For Rh5B4 (P6_3/mmc), we look for the pressure at which the mean nearest-neighbour distance equals 2.1415 Å within 0.0020 Å. Each run uses PET-OMat-S in UPET 0.3.1. Our calculations admit no settings other than 0, 5, 10, 15 and 20 GPa.

A first calculation at 15 GPa returns 2.1066 Å. So far the value is too low. Given that pressure usually brings the atoms closer together, the search turns to 10 GPa, where the calculation yields 2.1172 Å. A straight line through the last two runs reaches the target at about -1.5 GPa. The nearest available setting is 0 GPa, and it gives 2.1402 Å. Here the result reaches the target of 2.1415 Å within the tolerance, and the search ends.

The table that follows records each of these runs, arranged in the order in which they took place.

<table>
<tr><th>pressure (GPa)</th><th>mean nearest-neighbour distance (Å)</th></tr>
<tr><td>15</td><td>2.1066</td></tr>
<tr><td>10</td><td>2.1172</td></tr>
<tr><td>0</td><td>2.1402</td></tr>
</table>